Finding the biaxial strain in the (0001) plane at which Ga4Se3S (P3m1) reaches a target band gap

In this protocol the biaxial strain in the (0001) plane is varied until the band gap of Ga4Se3S (P3m1), calculated with PBE+D3(BJ) in SIESTA, matches 1.42 eV within 0.04 eV. Only the settings -2, -1, 0, +1 and +2 % are admissible in the runs, which means that the search proceeds over these values alone.

We begin at +1 %, where the calculation yields 0.74 eV.

The first value is below the target, and to learn which direction to take, we perform a second run at 0 %, where the result is 0.97 eV.

From a straight line through the last two points, the target should lie at about -2.0 %. The closest setting that can be used is -2 %, which yields 1.43 eV.

Since this falls inside the tolerance, the search ends, after three runs in total.